## Selecting a crystal with a target mean nearest-neighbour distance from crystals of three elements

Calculations with HISS in the unnamed plane-wave code are used to search 15 crystals of three elements for one whose mean nearest-neighbour distance comes to 2.7802 Å, allowing a deviation of 0.0300 Å, with one candidate calculated at a time. Each candidate's mean atomic mass is available beforehand and is given in the following table.

```
candidate         mean atomic mass (u)
GaCu5Hg2 (Fmmm)                     99
V6GeSn (Pm-3)                       62
PdPt3Si4 (Pm)                      100
TiAlAg2 (P4/mmm)                    73
NiAgO2 (R-3m)                       50
TiAlPt2 (P4/mmm)                   116
Zr3C2N (I4/mmm)                     52
TlCuTe2 (I-42d)                    131
Y3GaO (Pm-3m)                       70
TaNbW2 (Heusler)                   160
TiAlCu2 (P4/mmm)                    50
Sr2SiO4 (I4/mmm)                    38
GdScO3 (Pnma)                       50
HfTi2C3 (Immm)                      52
VSnO4 (Cmmm)                        39
```

Among crystals of three elements, a higher mean atomic mass has mostly gone together with a larger mean nearest-neighbour distance in earlier results, which provides a guide for the search.

1. The search begins with GdScO3, whose mean nearest-neighbour distance comes out as 2.1206 Å.
2. The result lies below the target, so the next candidate should have a higher mean atomic mass. This is TlCuTe2, whose mean atomic mass is 131 u, and it yields 2.6620 Å.
3. A linear estimate based on the last two results suggests a mean atomic mass of about 149 u. Of the remaining crystals, TaNbW2 (160 u) lies nearest to this, and its result is 2.7833 Å.

The search therefore ends with this crystal, which matches the target of 2.7802 Å after three runs.